# Target ionisation energy of GeSe (single layer): search over the share of Se replaced by Te

At which share of Se replaced by Te does GeSe (single layer) reach an ionisation energy of 4.258 eV, within 0.010 eV? This is answered with PBE calculations in GPAW. Only the settings 0, 25, 50, 75 and 100 % are available for calculation.

The search starts at 100 %, which gives 4.228 eV.
At the starting setting, which lies at one end of the range, the value came out too low. All remaining candidates lie on one side of this setting. Of these, 50 % was run next. Its result is 4.342 eV.
The target lies between the results at 50 % and 100 %. The next run is at 75 %, between the two, and gives 4.287 eV.
The search ends without a setting that meets the tolerance. The two neighbouring settings 75 % and 100 % bracket the target of 4.258 eV. Their results both lie outside the tolerance. The closest result is 4.287 eV, obtained with 75 %. Interpolating linearly between them gives about 87 %.